Goal: find the biaxial strain in the (001) plane at which the in-plane stress of AlGa2As2P (Cm) reaches -2.617 GPa, within 0.200 GPa. We run PET-OMAD-S calculations in UPET. The only settings we can calculate are -2, -1, +1 and +2 %.

We start at +1 % and get 1.168 GPa. The current value is too high. Because more stretching needs more tensile stress, the search continues with -1 % and gets -1.273 GPa.

From the last two runs a straight line gives roughly -2.1 %. We take -2 % as the nearest setting. Result: -2.596 GPa. This meets the target of -2.617 GPa, so no further runs are needed.